**Which of the crystals with the zinc-blende structure has the desired band gap?**

Which of the 9 crystals with the zinc-blende structure has a band gap within 0.2 eV of 4.3 eV? I calculated the candidates in turn with rSCAN, using GPAW 26.7.0. Before these calculations, the structures were relaxed with a different method, PBEsol.

The mean atomic mass is already known for all candidates:

| candidate | mean atomic mass (u) |
|---|---|
| CdTe | 120.00 |
| HgTe | 164.09 |
| AlP | 28.98 |
| AlN | 20.49 |
| GaN | 41.87 |
| BP | 20.89 |
| GaP | 50.35 |
| NiO | 37.35 |
| MgO | 20.15 |

Earlier results for crystals with the zinc-blende structure show that those with a higher mean atomic mass mostly have a smaller band gap, and this is used to guide the choice of candidates.

For the first candidate, AlN, the band gap comes out as 4.0 eV. The value is too low. Moving to a lower mean atomic mass, the next candidate was MgO, with 20.15 u, and it gave 4.3 eV. At 4.3 eV, MgO satisfies the target of 4.3 eV, after two runs in total.